**Finding a crystal with a given band gap among crystals of space group Cm**

The aim was to find, among 11 crystals of space group Cm, one whose band gap is 2.5 eV to within 0.2 eV, calculating candidates one after another with mBJ in VASP 6.6.1. We took structures that had already been relaxed with r2SCAN. The mean atomic mass, already known for every candidate, is listed below.

```
candidate,mean atomic mass (u)
Ga3In4Sb4As3,98.6
NaLaZrHfO6,52.8
Al12SbAs2P9,36.4
Al5Ga3As8,59.0
ZrSnPb2Se6,109.8
LaSc3Bi2O9,55.7
Mg2SiSnO6,29.1
LaY5Al2O12,41.5
W3MoO12,52.5
Sc3InO6,34.6
Bi3SbTe5Se,146.6
```

Among crystals of space group Cm, a higher mean atomic mass has mostly gone with a smaller band gap in earlier results, and this guides which candidate to try. A first calculation for Ga3In4Sb4As3 yields a band gap of 0.4 eV. Since the result is too low, we chose NaLaZrHfO6, whose mean atomic mass is lower at 52.8 u, and obtained 4.5 eV. Since the result is too high, we chose Al5Ga3As8, whose mean atomic mass is higher at 59.0 u, and obtained 1.9 eV. The value is below the target, and the next candidate therefore has a lower mean atomic mass. For LaSc3Bi2O9, with 55.7 u, the result is 3.2 eV. Taken together, the results so far and the rule guiding the search place the wanted crystal at a mean atomic mass between 55.7 u and 59.0 u, but none of the remaining untried candidates falls in that range. The closest result was that of Al5Ga3As8, at 1.9 eV, so the search ends here after four runs without a match.